Goal: a change in volume per atom of 5.12 %, within 0.60 %, among 16 point defects in crystals that contain oxygen. Candidates are run singly with AM05 in SIESTA. Earlier calculations provide the following distances to the site's neighbours for the candidates.

```
candidate  crystal structure                                                             defect  mean distance to neighbours (Å)
Cu2O                   Pn-3m                                          N-doped, cell of 24 atoms                           1.7950
SiO2                   I-4m2                                                             10% Bi                           2.1440
RhBO3                   R-3c                                         Pb-doped, cell of 40 atoms                           2.3042
SiGeO4                  Cmmm                   25% Ga, −2.25% biaxial strain in the (001) plane                           1.9154
BaSnO3      cubic perovskite                                         Sr-doped, cell of 40 atoms                           2.9017
ZnO              zinc blende                                         Pd-doped, cell of 32 atoms                           2.1461
CdO                rock salt                                                           12.5% Cr                           2.0812
Ba3Nb2O8                R-3m                                         Ta-doped, cell of 26 atoms                           1.8523
PtGeO3                    Cc                                                             25% Ga                           2.0369
SrTiO3                  Amm2                                                           16.7% Nb                           1.9727
Na3CuO2                 Ibam                                         Cd-doped, cell of 24 atoms                           2.3709
CoPtO2                  R-3m                                                             25% Ag                           2.1058
Ba2LiOsO6              Fm-3m                                                            16.7% S                           2.3270
MgZn2CdO4               Pmm2  Ga-doped, −3% biaxial strain in the (100) plane, cell of 32 atoms                           1.8859
TiNbO4                  Imm2                                                              25% N                           1.9654
Sr2TaAlO6              Fm-3m                                                            16.7% S                           2.5412
```

Earlier results for point defects in crystals that contain oxygen mostly pair a larger distance to the site's neighbours with a larger change in volume per atom. The next candidate is chosen on that basis.

SiO2 with 10% Bi is calculated first and gives 0.81 %. To raise the value, Pb-doped RhBO3 (distance to the site's neighbours 2.3042 Å, so larger) is tried: 5.24 %. The result lies within the tolerance, so the search stops at this crystal.